This memo describes a search for the share of S replaced by Se at which Mg2TeS (P-6m2) has a lattice parameter c of 6.6706 Å, with a tolerance of 0.0040 Å. The calculations use PBE in Quantum ESPRESSO 7.5. Only the following settings can be evaluated: 0, 33.3, 66.7 and 100 %.

The first run, at 33.3 %, gives 6.6402 Å. The result lies below the target. To establish the direction, a second run is carried out at 100 %, which yields 6.6984 Å.

From a straight line through the previous two points, the target should be reached at roughly 68 %. The next run, at 66.7 %, gives 6.6679 Å. This is within the tolerance of the target, and the search ends.